Target: a band gap of 0.770 eV, within 0.100 eV. Candidates: 10 crystals that contain gallium. Each is calculated with G0W0@HSE06 in VASP, one at a time. Relaxation of the structures was done earlier with r2SCAN, not with the method used here. Known values of the mean atomic mass for all candidates:

```json
[
  {"candidate": "AlGa7N8 (P3m1)", "mean atomic mass (u)": 39.19},
  {"candidate": "Sc2GaInN4 (Cm)", "mean atomic mass (u)": 41.31},
  {"candidate": "GaAgHg2Se3S (Cm)", "mean atomic mass (u)": 105.97},
  {"candidate": "Ga3InP4 (P-43m)", "mean atomic mass (u)": 55.99},
  {"candidate": "ZnGa2SnN4 (I-42m)", "mean atomic mass (u)": 47.45},
  {"candidate": "YGaN2 (R-3m)", "mean atomic mass (u)": 46.66},
  {"candidate": "Ba2TaGaO6 (Fm-3m)", "mean atomic mass (u)": 62.13},
  {"candidate": "AlGaTeS2 (Cc)", "mean atomic mass (u)": 57.69},
  {"candidate": "ZnGa2SiN4 (I-42m)", "mean atomic mass (u)": 36.12},
  {"candidate": "Ga3SbAsP (Cm)", "mean atomic mass (u)": 72.80}
]
```

Among crystals that contain gallium, earlier results link a higher mean atomic mass to a smaller band gap in most cases. We use this to choose.

First candidate: Ga3SbAsP. Result: 1.530 eV. To bring the value down, a crystal with a higher mean atomic mass is chosen. This is GaAgHg2Se3S (105.97 u), which gives 0.713 eV. That is within the tolerance, so this crystal is the one sought. The search took two runs.